Target: an effective hole mass of 1.519 mₑ, within 0.040 mₑ, among 9 crystals that contain silicon. Each candidate is calculated separately with LDA in SIESTA 5.4.2.

Here is the band gap for each candidate, taken from earlier calculations.

```
candidate           band gap (eV)
MgSi2O4 (Imma)              1.236
Si2Sn2SO7 (Cm)              0.485
In2SiGeO7 (Cm)              2.435
HfSiGePbO8 (P-1)            1.035
ZnSiN2 (R3m)                0.989
Ti2PdPtSiGe (Pmm2)          0.838
SnSiO4 (Cmmm)               1.961
HfSiGe2O8 (Cmm2)            2.114
Si3As4 (P-43m)              0.351
```

Past results on crystals that contain silicon point one way. A larger band gap usually comes with a larger effective hole mass, and that helps decide what to try.

1. The first run is for Si3As4: 0.319 mₑ.
2. Too low. Going to a larger band gap, I picked SnSiO4 (1.961 eV), which gives 1.389 mₑ.
3. A linear estimate from the two most recent results suggests a band gap of approximately 2.157 eV. The nearest remaining candidate is HfSiGe2O8, with 2.114 eV, which yields 1.520 mₑ.

That is the one. Finished after three runs.